# Search among crystals of space group Pm for a prescribed minimum optical phonon frequency

Target: a minimum optical phonon frequency of 28.38 cm⁻¹ within 5.00 cm⁻¹, among 12 crystals of space group Pm. Each candidate was calculated individually with PET-OMat-S using UPET. Earlier calculations give the following values of the bulk modulus for the candidates.

```json
[
  {"candidate": "Ta2WCN2", "bulk modulus (GPa)": 311},
  {"candidate": "ZrNiPt2Ge4", "bulk modulus (GPa)": 120},
  {"candidate": "MnAl5Co2AuPt", "bulk modulus (GPa)": 139},
  {"candidate": "Zr3TiAl3Sn", "bulk modulus (GPa)": 101},
  {"candidate": "Ni3Ag3Mo2", "bulk modulus (GPa)": 138},
  {"candidate": "BaCaSb4", "bulk modulus (GPa)": 31},
  {"candidate": "Nb2CoCu", "bulk modulus (GPa)": 181},
  {"candidate": "Co3NiSi3Ge", "bulk modulus (GPa)": 172},
  {"candidate": "BaZn4Pb7S12", "bulk modulus (GPa)": 29},
  {"candidate": "Ti2Mo2Si3Ge", "bulk modulus (GPa)": 151},
  {"candidate": "In2NiCu4Ag", "bulk modulus (GPa)": 110},
  {"candidate": "Cd3HgSe2S2", "bulk modulus (GPa)": 48}
]
```

For crystals of space group Pm, earlier results indicate that the minimum optical phonon frequency tends to be higher when the bulk modulus is higher. This was used to select the next candidate.

Starting with MnAl5Co2AuPt, the minimum optical phonon frequency comes out as 60.91 cm⁻¹.

To lower the result, a candidate with a lower bulk modulus was selected: Zr3TiAl3Sn, with 101 GPa. It gives 72.05 cm⁻¹.

Zr3TiAl3Sn moved the result away from the target. The bulk modulus thus does not fully govern the outcome, and the search was continued. Since the value exceeds the target, BaZn4Pb7S12 was taken next because of its lower bulk modulus of 29 GPa. The result is 14.26 cm⁻¹.

The linear estimate from the last two results is a bulk modulus of about 47 GPa. The closest remaining candidate is Cd3HgSe2S2, with 48 GPa, and it yields 26.59 cm⁻¹.

With this result within the tolerance, the search is complete. It required four runs.